## Tuning the mean nearest-neighbour distance of WMoC (Pca2_1) by strain along [001] under uniaxial stress

I look for the strain along [001] under uniaxial stress that gives WMoC (Pca2_1) a mean nearest-neighbour distance of 2.0896 Å, within 0.0009 Å. Method: PBEsol, run in Quantum ESPRESSO. Only -1.6, -0.8, 0, +0.8 and +1.6 % can be computed, so I stay with those.

Starting point -0.8 %. Result: 2.0825 Å. I need to correct a value that is too low. Given that stretching a crystal usually moves its atoms apart, the setting to try is 0 %. It yields 2.0892 Å. That meets the target of 2.0896 Å, and I end the search.